### Setting biaxial strain in the (001) plane to obtain a target density for MnFeCoNi5 (Pmm2)

The aim was to find the biaxial strain in the (001) plane at which the density of MnFeCoNi5 (Pmm2) reached 8.52 g/cm³, within 0.01 g/cm³. Calculations with PET-OMat-S in UPET were used to answer this. The set of settings at which runs could be made was restricted to 0, +1.2, +2.4 and +3.6 %.

At +3.6 %, the first run gave 8.43 g/cm³.

Because stretching a crystal usually lowers its density, a result that was too low indicated which side to search next. The workflow ran +2.4 % and obtained 8.49 g/cm³.

Since the last step had not gone far enough, the next run went on to +1.2 %. It gave 8.56 g/cm³.

The workflow stopped without success. Neither +1.2 % nor +2.4 %, adjacent among the available settings, gave a result within the tolerance, although the target of 8.52 g/cm³ lay between them. +2.4 % was the closer, giving 8.49 g/cm³. A linear estimate put the matching setting at about +1.9 %.